For InP (wurtzite), we look for the strain along [1-100] under uniaxial stress at which the uniaxial stress comes to 1.43 GPa, allowing a deviation of 0.10 GPa. Each run uses PBEsol in VASP 6.6.1. Calculations are available only at the following settings: -1.6, -0.8, +0.8 and +1.6 %.

The first run, at -1.6 %, gives -1.40 GPa.

Physics tells us that more stretching needs more tensile stress. With the current value too low, the search moves to +0.8 %, which gives 0.71 GPa.

The linear estimate from the last two runs is about +1.62 %. Taking the nearest setting, +1.6 %, we find 1.42 GPa.

With 1.42 GPa at +1.6 %, the target is met. In total, three runs were needed.